The defect formation energy of point defects in crystals that contain oxygen: locating a target value

Which crystal has a defect formation energy of 2.3 eV, within 0.4 eV? There are 8 point defects in crystals that contain oxygen to choose from. We calculate the defect formation energy for one at a time, with SevenNet-l3i5 in SevenNet. Each candidate's outward shift of the neighbours is known from earlier calculations and is shown in the table.

| candidate | crystal structure | defect | mean outward shift of neighbours (Å) |
|---|---|---|---|
| RuO2 | P4_2/mnm | Ru vacancy, cell of 23 atoms | 0.14 |
| Al2O3 | C2/m | O vacancy (site 1 of 3), cell of 29 atoms | -0.13 |
| Mg2ZnO3 | C2/m | Mg vacancy (site 1 of 2), cell of 23 atoms | 0.13 |
| LaYAl2O6 | R32 | Al vacancy, cell of 39 atoms | 0.14 |
| AlInO3 | R32 | In vacancy, cell of 39 atoms | 0.11 |
| Hf3SnO8 | Immm | Hf vacancy (site 2 of 2), cell of 23 atoms | 0.31 |
| Na2Sb4O11 | R-3c | Na vacancy, cell of 33 atoms | 0.07 |
| ZnPt3O6 | Cmmm | O vacancy (4-fold site), cell of 29 atoms | 0.00 |

To choose, we look at earlier results for point defects in crystals that contain oxygen. There, a higher defect formation energy mostly goes with a larger outward shift of the neighbours.

For the In vacancy in AlInO3, the first candidate, we get 6.7 eV. The value exceeds the target. Next is the O vacancy in ZnPt3O6, with a smaller outward shift of the neighbours, namely 0.00 Å. The calculation gives 2.4 eV. This is the crystal sought. We found it after two runs.